This search looks for the biaxial strain in the (0001) plane at which the volume per atom of Pt6RhIr (P-6m2) equals 14.47 Å³, to within 0.03 Å³. All runs are done with r2SCAN in the unnamed code. A run can be set up at -3.6, -2.4, -1.2 and 0 %, but not at any other setting.

A first run at 0 % gives 15.05 Å³. The current result is too high, and stretching a crystal usually gives it more volume. The search therefore continues with −1.2 %, which gives 14.87 Å³. By a linear estimate from the last two runs, the target lies at about −3.9 %. The next run uses the nearest setting, −3.6 %, and gives 14.48 Å³. This is within the tolerance. The search is complete.